Goal: among 12 crystals that contain phosphorus, find one with a density of 2.04 g/cm³ within 0.20 g/cm³. The density is computed with LDA in Quantum ESPRESSO 7.5 for one candidate after another. I start from the mean atomic mass, which is available for all candidates:

| candidate | structure | mean atomic mass (u) |
|---|---|---|
| FeMoP2 | P-3m1 | 53.44 |
| Ga3InAs3P | Pm | 72.47 |
| NiSi3P4 | I-42m | 33.36 |
| TiTaP2 | P4/mmm | 72.69 |
| AlGa2P3 | P3m1 | 43.23 |
| Al2AsP | R-3m | 39.96 |
| TaP | WC type | 105.96 |
| Al4SbAs2P | Pm | 51.31 |
| InP | P4_2/mnm | 72.90 |
| Na3P | P6_3/mmc | 24.99 |
| BP | P6_3/mmc | 20.89 |
| Y4MgP4O | P-43m | 51.98 |

For crystals that contain phosphorus, earlier results link a higher mean atomic mass to a higher density in most cases. That guided which candidate I took.

The first candidate is Ga3InAs3P, with a density of 5.31 g/cm³. Since the result is above the target, I picked a crystal with a lower mean atomic mass: Al2AsP, at 39.96 u. It gives 3.97 g/cm³. Above the target, so next comes Na3P, whose mean atomic mass is lower at 24.99 u. It gives 1.90 g/cm³. That is within tolerance of the target, so this is the crystal the search was for.